Finding the pressure at which GeSb2Se4 (I-4m2) has the desired density

This search concerns GeSb2Se4 (I-4m2): which pressure brings its density to 5.86 g/cm³, within 0.01 g/cm³? Each run is a calculation with PET-MAD-S 1.6 in UPET. Runs can be carried out at the following settings only: 0, 0.5, 1 and 1.5 GPa.

Starting at 1 GPa, the result is 5.81 g/cm³.

The value obtained is too low. Physically, pressure raises the density. The search accordingly proceeds to 1.5 GPa, with a result of 5.86 g/cm³.

This agrees with the target of 5.86 g/cm³ within the tolerance. The search stops.